At which biaxial strain in its plane does the film height of Cu2Sb2Se5 (single layer) come to 12.465 Å? The tolerance is 0.030 Å. To answer this, I ran SevenNet-0 calculations in SevenNet. The calculations can only be done at -2, -1, 0, +1 and +2 %.

The search begins at 0 %. Here the result is 12.604 Å.

So far the value is too high. A single run cannot show the direction. The next run is at +2 %. It gives 12.313 Å.

A linear estimate from the last two runs puts the target near +1.0 %. The closest setting I can use is +1 %. The result there is 12.456 Å.

The result matches 12.465 Å within the tolerance. So the search stops after three runs.